Which of 10 crystals that contain selenium has a mean nearest-neighbour distance of 1.717 Å, to within 0.020 Å? To answer this, the mean nearest-neighbour distance is calculated candidate by candidate with PBE+D3(BJ), using Quantum ESPRESSO. The following table lists the mean atomic mass of each candidate, which is already known.

```
candidate,structure,mean atomic mass (u)
GaInSeS,Cm,73.9
In4SeS3,P3m1,79.3
Bi2TeSe2,R-3m,140.7
Bi2SeSCl2,Pmc2_1,100.0
SeO2,Pmc2_1,37.0
GaInTeSe,R3m,97.8
Bi2Sb2Se3S3,R3m,99.5
Sb2Se2O,P4/nmm,83.5
Al2SeS,P-6m2,41.2
GaSe,NiAs type,74.3
```

Since earlier results for crystals that contain selenium show a larger mean nearest-neighbour distance mostly accompanying a higher mean atomic mass, this relation serves as a guide in the search.

The first candidate is Bi2TeSe2, for which the mean nearest-neighbour distance comes out as 2.947 Å. This is too high, so the next candidate should have a lower mean atomic mass. We choose SeO2, whose mean atomic mass is 37.0 u, and obtain 1.705 Å. Since the value falls inside the tolerance, the search ends here with this crystal as the one sought.